Searching crystals that contain rubidium for a target electronic permittivity

The aim is to find which of 8 crystals that contain rubidium has an electronic permittivity of 3.040 to within 0.040. Candidates are taken one at a time and calculated with PBEsol in Quantum ESPRESSO. We took the structures as relaxed with PBE and did not relax them again.

For each candidate, the band gap from earlier calculations is listed here.

```json
[
  {"candidate": "Rb3BrCl2 (P-3m1)", "band gap (eV)": 4.27},
  {"candidate": "Rb2GeF6 (Fm-3m)", "band gap (eV)": 5.90},
  {"candidate": "Cs2Rb2BrCl3 (P4mm)", "band gap (eV)": 4.40},
  {"candidate": "Rb2PtCl6 (Fm-3m)", "band gap (eV)": 1.84},
  {"candidate": "CsRbPtCl6 (F-43m)", "band gap (eV)": 1.92},
  {"candidate": "RbKHgO2 (I4mm)", "band gap (eV)": 2.02},
  {"candidate": "CsRbICl (P4mm)", "band gap (eV)": 3.97},
  {"candidate": "CsRbGeF6 (F-43m)", "band gap (eV)": 5.92}
]
```

In crystals that contain rubidium, as earlier results show, the electronic permittivity mostly decreases as the band gap becomes larger. This served as our guide in the search. The first candidate is Rb2GeF6, and its electronic permittivity comes out as 1.961. To bring the value up, we take CsRbPtCl6, which has a smaller band gap (1.92 eV). This gives 3.022. This is within the tolerance of the target value, so this crystal is the one we wanted and no further candidates need to be checked.